**Search for the strain along [100] under uniaxial stress that gives Zr2Hf3TiN6 (Cm) a target volume per atom**

Target: a volume per atom of 11.47 Å³ for Zr2Hf3TiN6 (Cm), within 0.01 Å³, reached by adjusting the strain along [100] under uniaxial stress. Each run is a PBE calculation in VASP. Calculations are possible at -1, -0.5, 0, +0.5 and +1 % and at no other setting.

At 0 %, the first result is 11.54 Å³. The value so far is too high. Since stretching a crystal usually gives it more volume, −0.5 % was run next. It gave 11.50 Å³. A straight line through the last two runs reaches the target at about −0.88 %. The nearest available setting, −1 %, gives 11.47 Å³. This is within the tolerance of the target, and the search ends.